Goal: a band gap of 0.859 eV, within 0.100 eV, among 14 crystals that contain aluminium. Method: HSEsol in the unnamed code, applied to one candidate after another. Before these calculations, all structures had been relaxed with PBEsol.

The mean atomic mass is available for all candidates:

```
candidate	structure	mean atomic mass (u)
AlGa2BN4	Cm	29
AlInO3	R-3c	38
AlGa3Sb4	R3m	90
Ga3AlAs4	R3m	67
AlGa2Sb2As	P3m1	81
GaAlN2	P4/mmm	31
Al2Ga3BN6	P3m1	30
TaAlO4	Cmc2_1	45
InAlN2	R-3m	42
Al2GaIn3As3P3	Cm	65
Al2In3Sb5	Imm2	101
AlNi3	Cu3Au type	51
Sc3AlN4	P-6m2	27
Sc2AlGa2N5	I-4m2	33
```

We know something from earlier results. In crystals that contain aluminium, the band gap is mostly smaller when the mean atomic mass is higher. The search uses this.

1. The search begins with AlGa2BN4, which gives 4.098 eV.
2. Too high. The next choice is AlGa2Sb2As, whose mean atomic mass is higher, at 81 u. Its result is 0.831 eV.

With 0.831 eV, AlGa2Sb2As reaches the target of 0.859 eV. The search ends after two runs.